Using SevenNet-l3i5 in SevenNet, we calculate the mean nearest-neighbour distance of 11 crystals that contain niobium one at a time until one comes to 2.5739 Å, within 0.0200 Å. For each candidate the mean atomic mass is known in advance, as shown in the following table.

```
candidate,mean atomic mass (u)
NbWSi2Ge2 (Cm),79.70
NbRu (CsCl type),96.99
TiNb4N5 (I4/mmm),48.95
NbGaPb2O6 (P4/mmm),67.30
Nb2AsP (Imm2),72.93
Nb6PbS16 (Amm2),55.55
NaNb2BiO6 (Fm-3m),51.38
NbAl5CuW (P4/mmm),59.40
ScNbO4 (I-4m2),33.64
Nb6AlSn (Pm-3),87.89
Sr2TiNbO6 (P4/mmm),41.20
```

The choice is guided by what earlier results show for crystals that contain niobium, namely that a higher mean atomic mass mostly comes with a larger mean nearest-neighbour distance.

We start with Nb6PbS16, whose mean nearest-neighbour distance comes out as 2.4030 Å. The result lies below the target. We therefore move to Nb2AsP, with a higher mean atomic mass of 72.93 u, and obtain 2.5831 Å. The search is therefore over: this crystal meets the requirement.